## Matching a required effective hole mass across crystals that contain tin

To determine which of 13 crystals that contain tin has an effective hole mass of 0.559 mₑ (tolerance 0.080 mₑ), successive LDA calculations were performed in VASP, one candidate at a time.

The table below gives the minimum direct gap of every candidate as known from previous calculations.

| candidate | structure | minimum direct gap (eV) |
|---|---|---|
| HfTiSn2O6 | Fm-3m | 1.719 |
| RbKSn2O3 | R-3m | 0.823 |
| ZrSn2Pb3O9 | P4/mmm | 2.548 |
| Zn6SnO8 | Fm-3m | 1.210 |
| SrTiSnPbO6 | I-4 | 2.897 |
| Si7SnC8 | P3m1 | 2.276 |
| Mg2ZrSnS2O4 | I4/m | 1.759 |
| BaSrTiSnO6 | Pmm2 | 3.147 |
| Zn3SnO4 | C2/m | 1.412 |
| Ti3SnO8 | C2/m | 1.633 |
| Si3SnO8 | C2 | 3.484 |
| TiSnS4 | I-4 | 1.113 |
| Sn3Se2S4 | P3m1 | 1.043 |

For crystals that contain tin, previous calculations indicate that those with a larger minimum direct gap mostly also have a larger effective hole mass, and the next candidate was chosen on this basis. TiSnS4 was calculated first, with an effective hole mass of 0.707 mₑ. With the result above the target, the search moved to Sn3Se2S4, whose minimum direct gap is smaller at 1.043 eV, and obtained 0.551 mₑ. As the value lies within the tolerance, this is the crystal sought, found after two runs.